Search over pressure for a set lattice parameter a in NbSiAs (P4/nmm)

The aim is to find the pressure at which the lattice parameter a of NbSiAs (P4/nmm) reaches 3.481 Å, to within 0.002 Å. Calculations with PBE in GPAW are used for this. Calculations are restricted to 0, 2, 4 and 6 GPa, with no values in between.

The first run, at 0 GPa, gives 3.510 Å. So far the value is too high. It is known that pressure usually shortens the lattice parameters. Accordingly, 4 GPa is tried next and gives 3.480 Å. That is close enough to 3.481 Å, and the search finishes here. An exact value of 3.481 Å would lie at roughly 3.87 GPa, interpolated between runs.